Looking for the pressure that gives KYMgN2 (P-4m2) the wanted change in volume per atom

This search looks for the pressure that brings the change in volume per atom of KYMgN2 (P-4m2) to -6.69 % (tolerance 0.30 %). Calculations use PBEsol in VASP 6.6.1. The available settings are limited to 1, 2, 3 and 4 GPa, and the answer must be sought among these.

Run 1 at 1 GPa gives -2.55 %. Since the first run already used an extreme setting and its value was too high, the search can only move one way. 2 GPa is next and gives -4.78 %.

Drawing a straight line through the last two points puts the target near 2.9 GPa. So next is 3 GPa: -6.75 %. That matches -6.69 % within the tolerance. Search finished.

All runs so far, in the order we ran them:

\begin{tabular}{lr}
\hline
pressure (GPa) & change in volume (\%) \\
\hline
1 & -2.55 \\
2 & -4.78 \\
3 & -6.75 \\
\hline
\end{tabular}